# Search over strain along [1-100] under uniaxial stress for a target volume per atom of ReMo3Se2S6 (P-6m2)

The target is a volume per atom of 18.026 Å³ for ReMo3Se2S6 (P-6m2), with a tolerance of 0.008 Å³. The setting varied is strain along [1-100] under uniaxial stress, and each point is calculated with PBE+D3(BJ) in the unnamed code. Runs are restricted to 0, +0.5, +1 and +1.5 %, with no intermediate settings possible.

The search begins at 0 %, with a result of 17.866 Å³.

The current value is too low. It is known that stretching a crystal usually gives it more volume. Accordingly, +0.5 % comes next and yields 17.918 Å³.

The last two runs, joined by a straight line, point to about +1.54 %. At +1.5 %, the nearest setting available, the result is 18.027 Å³.

The tolerance is met, and the search concludes.